The target was a mean nearest-neighbour distance of 2.3027 Å for ZnS (zinc blende), within 0.0010 Å, reached by varying the biaxial strain in the (001) plane. The calculations used PBEsol in Quantum ESPRESSO. Runs were possible only at -3, -2, -1 and 0 %.

The first run, at 0 %, gave 2.3170 Å. The last value came out too high. As stretching a crystal usually moves its atoms apart, the appropriate side was clear, and -2 % produced 2.3053 Å. The value approached the target without reaching it, so -3 % was tried next. It returned 2.2996 Å. The search ended without a match. Neighbouring settings -3 % and -2 % bracketed 2.3027 Å, yet both missed the tolerance. -2 % came nearest with 2.3053 Å, and a straight line between the two results crossed the target near -2.5 %.